For Zn3Cd3Se2S4 (P3m1), the share of Zn replaced by Mg giving a Young's modulus of 42 GPa within 1 GPa is sought through SevenNet-0 calculations in SevenNet. We considered exclusively the values 0, 33.3, 66.7 and 100 %.

We start at 0 % and obtain 50 GPa. An initial calculation at the limit of the range gave a value above the target. Only settings in one direction are therefore left, and 66.7 % follows with 42 GPa. This value is within the tolerance, and the search stops here after two runs.